## Search over share of Fe replaced by Ru for a prescribed lattice parameter b in FeCoNi2 (R3m)

Calculations with PBEsol in VASP 6.6.1 were used to find the share of Fe replaced by Ru that brings the lattice parameter b of FeCoNi2 (R3m) to 2.471 Å within 0.004 Å. Within this data set, the setting takes the values 0, 33.3, 66.7 and 100 % only.

Starting at 0 %, the calculation gives 2.454 Å.

An end setting was used first and its value is too low. Only one side is left to search, and 33.3 % comes next, with 2.472 Å. This is within the tolerance, and the search ends after two runs.